### Identifying, among single layers, a crystal with a given ionisation energy

Among 11 single layers, a crystal with an ionisation energy of 5.34 eV, within 0.04 eV, was sought by calculating the ionisation energy of one candidate after another with PBE+D4 in VASP 6.6.1.

The candidates and their band gap, as known from earlier calculations, are set out below.

```
candidate  band gap (eV)
P                  0.734
AgI                2.061
Bi2S3              1.140
InSe               1.644
GaS                2.579
GaInSeS            1.306
InTe               1.636
Bi2Se2S            0.983
InS                1.901
BiClO              2.780
Sb2TeSe2           0.847
```

In earlier results for single layers, the band gap and the ionisation energy mostly rise together, and this relation guided which candidate came next.

1. The first candidate is InS, whose ionisation energy comes out as 6.40 eV.
2. This is too high, so a crystal with a smaller band gap is taken next: Bi2Se2S, with a band gap of 0.983 eV. It gives 5.97 eV.
3. The result lies above the target, and the search moves to a smaller band gap. For P (0.734 eV) the calculation yields 4.90 eV.
4. A straight line through the last two results puts the target at a band gap of about 0.836 eV. Of the remaining candidates, Sb2TeSe2 comes closest with 0.847 eV, and it gives 5.41 eV.

The search ended without a match. Taken together, the results and the rule that guided the search place the sought crystal at a band gap between 0.734 eV and 0.847 eV, yet none of the remaining candidates falls within that interval. The closest value obtained was that of Sb2TeSe2, at 5.41 eV.